Biaxial strain in the (001) plane and the mean nearest-neighbour distance of GaBP2 (P-4m2)

The goal is the biaxial strain in the (001) plane at which GaBP2 (P-4m2) has a mean nearest-neighbour distance of 2.0914 Å, to within 0.0020 Å. Runs use PBEsol in Quantum ESPRESSO 7.5. Runs are only possible at the settings -3, -2, -1 and 0 %.

A first run at 0 % yields 2.1035 Å.

The value so far is too high. Since stretching a crystal usually moves its atoms apart, the next setting is -1 %, which gives 2.0928 Å.

With this result inside the tolerance, the search is complete.